Out of 15 crystals that contain aluminium, I want one whose effective hole mass comes to 2.2 mₑ within 0.1 mₑ. The calculations use PBE in VASP, and I do them for one candidate at a time.

For each candidate, the minimum direct gap is known from earlier calculations:

```
candidate          minimum direct gap (eV)
AlIn2As2P (Cm)                         0.5
AlAgSe2 (I-42d)                        1.1
YAlIn2N4 (P3m1)                        0.7
Al3BAs4 (Cm)                           0.3
AlInHgTe2Se2 (C2)                      0.8
Al2GaInO6 (P-3m1)                      2.6
YAl3N4 (C2/m)                          2.2
AlGa2N3 (Cc)                           2.3
Sc2AlGaN4 (P2/m)                       1.1
LaSc2AlO6 (P3m1)                       3.2
Al3In2As3P2 (R3m)                      0.7
Al2GaP2N (I-4m2)                       0.4
NaAlSiO4 (P6_3)                        4.1
AlGa4P5 (Imm2)                         1.8
Al4Sb3P (Amm2)                         0.3
```

For crystals that contain aluminium, earlier results link a larger minimum direct gap to a larger effective hole mass in most cases. That guided which candidate I took.

I began with Sc2AlGaN4. Its effective hole mass comes out as 0.6 mₑ. The value lies below the target, which points to a larger minimum direct gap. The next candidate is NaAlSiO4, with 4.1 eV, and it yields 2.2 mₑ. That matches the target of 2.2 mₑ, and the search ends after two runs.